### Strain along [0001] under uniaxial stress needed for a given uniaxial stress of Al3AsP2 (P3m1)

Which strain along [0001] under uniaxial stress gives Al3AsP2 (P3m1) a uniaxial stress of 1.6 GPa, within 0.2 GPa? Runs with TPSS in VASP are used to find it. Runs are available only at -1, -0.5, +0.5 and +1 %.

At −0.5 %, the first run gives −0.8 GPa. So far the result is too low. Because more stretching needs more tensile stress, the search moved to +0.5 %. That run gave 0.7 GPa. The last two runs, joined by a straight line, point to about +1.10 %. The next run is at +1 %, the nearest setting. It gives 1.5 GPa. This is within the tolerance of the target, so the search stops.